Searching crystals that contain germanium for a target Debye temperature

The question is which of 14 crystals that contain germanium has a Debye temperature of 105.7 K. A tolerance of 20.0 K is allowed. Each candidate is calculated one at a time with SevenNet-0 in SevenNet 0.13.0. The volume per atom of every candidate is known from earlier calculations. It is shown below.

```
candidate            volume per atom (Å³)
Y2SiGeO7 (Cm)                        14.0
SiGeSn2O8 (Pmmm)                     10.8
Ba3Cu3SiGe2 (R32)                    26.6
SiGe2SnO8 (Cmmm)                     10.0
MgGeO3 (Pnma)                         9.6
SiGeO4 (I-4)                         16.1
HfGe2SnO8 (Cmmm)                     11.2
CoRuSiGe (P4mm)                      12.4
Ge3As4 (P6_3)                        27.9
Zn2GeSnAs4 (I-4)                     24.9
MgGe2O5 (Cmcm)                       11.0
ThRu2Ge2 (I4/mmm)                    18.6
Zr2GeO6 (C222)                       23.1
Ti4NiPt3Ge4 (P-43m)                  17.3
```

For crystals that contain germanium, volumes per atom and Debye temperatures mostly move in opposite directions in earlier results. So a larger volume per atom points to a lower Debye temperature. The choice follows this rule.

1. We start with Ba3Cu3SiGe2. The result is 196.0 K.
2. This is too high. So a crystal with a larger volume per atom comes next. That is Ge3As4, with a volume per atom of 27.9 Å³. It gives 107.7 K.

This crystal meets the target of 105.7 K. The search stops here.